For Sr2ZnN2 (I4/mmm), we search for the pressure that gives a lattice parameter a of 3.66 Å, within 0.02 Å. Each run uses PET-OMat-S in UPET 0.3.1. The workflow accepts only 0, 5, 10 and 20 GPa as settings, so the answer has to come from this list.

Our first run uses 0 GPa and returns 3.89 Å. The current value is too high. Physics tells us that pressure usually shortens the lattice parameters. On that basis we pick 10 GPa next and get 3.72 Å. The direction is right but the step falls short. A run at 20 GPa gives 3.62 Å. Between 10 GPa and 20 GPa there is no further setting to try, and neither result falls within the tolerance of the target. The best we have is 20 GPa, which gives 3.62 Å. Interpolating linearly, 3.66 Å would lie at about 16.0 GPa.